### Locating a crystal with a given density of states near the Fermi level among crystals of three elements

For 10 crystals of three elements, a density of states near the Fermi level of 0.11 states/eV per atom is sought, within 0.01 states/eV per atom. One candidate at a time is calculated, using PBE in PySCF 2.15.1. Before these calculations, the structures had been relaxed with r2SCAN.

For each candidate, the mean atomic mass is known in advance. The values are as follows.

| candidate | structure | mean atomic mass (u) |
|---|---|---|
| In4Au3Sn2 | P3m1 | 143.1 |
| In4Au3Sn2 | P-3m1 | 143.1 |
| GeSnPb3 | Cm | 162.6 |
| Si3Sn6Pb | Cm | 100.4 |
| Cd2TeS | P4/mmm | 96.1 |
| NbW2Mo | Pm | 139.1 |
| HfRhGe | P-62m | 118.0 |
| GeSnPb4 | P3m1 | 170.0 |
| SiSn2Pb5 | P3m1 | 162.7 |
| SiGe2C | P-4m2 | 46.3 |

Among crystals of three elements, a higher mean atomic mass has mostly been found together with a higher density of states near the Fermi level. The choice of candidates is guided by this.

1. For NbW2Mo, taken first, a density of states near the Fermi level of 0.42 states/eV per atom is found.
2. The result is too high. A lower mean atomic mass is therefore sought. Cd2TeS is chosen (96.1 u), and it gives 0.22 states/eV per atom.
3. The value is too high. The next candidate, SiGe2C, has a lower mean atomic mass (46.3 u). For it, 0.05 states/eV per atom is obtained.

Among the untried candidates, none has a mean atomic mass between 46.3 u and 96.1 u. This interval is where the wanted crystal is expected, given the results so far and the search rule. The search is therefore ended without a hit. The closest value was 0.05 states/eV per atom, for SiGe2C.